The aim is to find the share of Zn replaced by Cd that brings the bulk modulus of ZnSe (zinc blende) to 52.77 GPa, to within 0.60 GPa. Each run is a calculation with PET-OMAD-S in UPET 0.3.1. Calculations are available only at 0, 25, 50, 75 and 100 %.

At 25 %, the first calculation gives 58.96 GPa. This is above the target. One run does not show which way to go, so a second run is made at 0 %. It gives 62.37 GPa. By a linear estimate from the last two runs, the target lies at about 70 %. The closest setting that can be used is 75 %, and it gives 53.97 GPa. That moved toward the target without reaching it. The next run goes further, to 100 %, and gives 51.22 GPa. Neither 75 % nor 100 % gives a result within the tolerance, even though they are neighbours and the target of 52.77 GPa lies between their results. The closer one is 75 %, at 53.97 GPa. A straight-line estimate puts the target at about 86 %.